This search covers 11 crystals of space group P-4m2 that contain oxygen. The target is a density of 6.0 g/cm³, within 0.1 g/cm³. PBEsol calculations in Quantum ESPRESSO 7.5 are run for one candidate at a time. The following table gives the mean atomic mass of all candidates. These values were available before the search.

| candidate | mean atomic mass (u) |
|---|---|
| HfVO4 | 48.9 |
| Hf3NbO8 | 63.0 |
| Zr2HfGeO8 | 46.8 |
| Hf4Si2GeSnO16 | 50.7 |
| BaLiCuO2 | 48.0 |
| HfTiO4 | 48.4 |
| ZrGeO4 | 38.0 |
| HfSn3O8 | 55.2 |
| Y2TaNbO8 | 48.3 |
| LaNbO4 | 49.3 |
| NbBiO4 | 61.0 |

The choice of candidates follows a trend seen in earlier results for crystals of space group P-4m2 that contain oxygen. In these, a higher mean atomic mass usually comes with a higher density. The search begins with LaNbO4, which gives a density of 6.6 g/cm³. This is too high. A crystal with a lower mean atomic mass is next: Zr2HfGeO8, with 46.8 u. It gives 7.2 g/cm³. Zr2HfGeO8 does not follow the rule of thumb. Its result lies further from the target, so other factors besides mean atomic mass matter. To bring the value down, you take ZrGeO4, with a lower mean atomic mass (38.0 u), and obtain 6.0 g/cm³. This is the crystal that was looked for. No further candidates need to be checked.